# Choosing the biaxial strain in the (100) plane for a wanted density of NbAl4Ag2Mo (Pmm2)

Which biaxial strain in the (100) plane brings the density of NbAl4Ag2Mo (Pmm2) to 6.746 g/cm³, within 0.009 g/cm³? PBEsol calculations in VASP give the answer. We can run at -2.4, -1.6, -0.8 and 0 % only.

The search starts at 0 %, which gives 6.685 g/cm³.

The value so far is too low. Since stretching a crystal usually lowers its density, the next run uses −1.6 %, which gives 6.769 g/cm³.

The linear estimate from the last two runs is about −1.16 %, so the next run is at −0.8 %, the nearest setting: 6.725 g/cm³.

The target of 6.746 g/cm³ falls between the results for −1.6 % and −0.8 %, and neither is close enough. The best available is −0.8 %, with 6.725 g/cm³. Interpolating linearly between the two gives about −1.18 %.